Calculations with PBEsol in Quantum ESPRESSO are used to find the biaxial strain in the (001) plane at which SiC (zinc blende) has a volume per atom of 10.397 Å³, to within 0.010 Å³. Calculations are available for -0.5, 0, +0.5 and +1 % only.

Starting at 0 %, a value of 10.332 Å³ is obtained. So far the value is too low. +1 % is tried next, since stretching a crystal usually gives it more volume. It gives 10.465 Å³. A straight line through the last two runs reaches the target at about +0.49 %. The nearest available setting, +0.5 %, gives 10.399 Å³. With this, the tolerance is satisfied. In total, three runs were made.